# Finding the share of Si replaced by Ge that gives Si (diamond) a target bulk modulus

This workflow looks for the share of Si replaced by Ge that brings the bulk modulus of Si (diamond) to 71.3 GPa, with a tolerance of 1.0 GPa. The calculations use r2SCAN in the unnamed code. Calculations are possible at 0, 25, 50, 87.5 and 100 %. Settings in between these values are not covered.

The search starts at 0 %, where the result is 96.9 GPa. The first run used the setting at one end of the available range, and its result was too high. Only settings on one side of it remain, so the next run uses 25 %, which gives 90.8 GPa. The direction was right, and the next run goes further along it, to 50 %. The result there is 84.3 GPa. The last two results define a straight line that reaches the target at about 100 %. Since the closest setting available is 100 %, the next run uses it and gives 71.2 GPa. This result is within the tolerance, so the search ends here.

Here is the complete set of runs from this workflow, arranged by the order of execution.

| share replaced (%) | bulk modulus (GPa) |
|---|---|
| 0 | 96.9 |
| 25 | 90.8 |
| 50 | 84.3 |
| 100 | 71.2 |